The question is at which strain along [0001] under uniaxial stress the minimum optical phonon frequency of Rb4VGaF12 (P-3m1) reaches 38.81 cm⁻¹, within 0.70 cm⁻¹. I answered it with PBEsol calculations in the unnamed code. For this I'm restricted to runs at -3, -1.5, 0, +1.5 and +3 %.

My first run was at −3 %, which gives 41.50 cm⁻¹. With the first run placed at one end of the range of settings and its result too high, all remaining candidates lie on a single side. Among them, 0 % comes next, and it gives 35.56 cm⁻¹. A straight line through the last two runs reaches the target at about −1.6 %. The nearest setting I can use is −1.5 %, which gives 38.39 cm⁻¹. That is within the tolerance, so I stopped there.

If it helps, all the runs mentioned above are collected below, oldest first.

```
strain (%)  min. optical phonon at Γ (cm⁻¹)
−3                                    41.50
0                                     35.56
−1.5                                  38.39
```